# Screening crystals of two elements for a target minimum direct gap

This search covers 10 crystals of two elements. The target is a minimum direct gap of 2.2 eV, within 0.1 eV. PBEsol0 calculations in PySCF are run for one candidate at a time. The geometries used here come from an earlier relaxation with rev-vdW-DF2. The table below lists the mean atomic mass of each candidate, which is already known.

| candidate | structure | mean atomic mass (u) |
|---|---|---|
| Si3H | P-3m1 | 21.3 |
| BN | R3m | 12.4 |
| SnO | Pmn2_1 | 67.4 |
| WSe2 | P6_3/mmc | 113.9 |
| WTe2 | P6_3/mmc | 146.3 |
| HfS2 | P6_3/mmc | 80.9 |
| MoSe2 | P6_3/mmc | 84.6 |
| GaN | zinc blende | 41.9 |
| MoTe2 | P6_3/mmc | 117.0 |
| MoS2 | P6_3/mmc | 53.4 |

The choice of candidates follows a trend seen in earlier results for crystals of two elements. In these, a higher mean atomic mass usually comes with a smaller minimum direct gap. We start with SnO. The calculation gives 3.3 eV. Too high, so we move to a higher mean atomic mass. The candidate is MoTe2, at 117.0 u. The calculation yields 2.2 eV. This matches the target of 2.2 eV within the tolerance. It is the crystal that was sought.